Which of 17 crystals of two elements had a mean nearest-neighbour distance of 2.184 Å, within 0.040 Å? To find out, we calculated the mean nearest-neighbour distance of one candidate at a time, using PET-MAD-S 1.6 in UPET.

The table below lists the mean atomic mass of each candidate, which was already known before the search.

```
candidate    structure  mean atomic mass (u)
BeO        zinc blende                    13
WC           NiAs type                    98
Pd2As           Cmc2_1                    96
Al3Ni           I4/mmm                    35
InPd3       Cu3Au type                   109
NbW6            I4/mmm                   171
NaH          rock salt                    12
Al2O3             R-3c                    20
SnO2            P6_222                    50
WS3          ReO3 type                    70
ZrRe2         P6_3/mmc                   155
LiO           P6_3/mmc                    11
TaAg            P4/nmm                   144
Ge5C             P-62m                    63
CuPt            P4/nmm                   129
Ca2As           I4/mmm                    52
TaCu            P4/nmm                   122
```

Among crystals of two elements, a higher mean atomic mass had mostly gone together with a larger mean nearest-neighbour distance in earlier results. This pattern helped us decide which candidate to try. The search started with NbW6. The calculation gave 2.752 Å. Since the value was too high, the next candidate needed a lower mean atomic mass. We took WC (98 u), which gave 2.210 Å. Its result fell within the tolerance of the target, and we ended the search after two runs.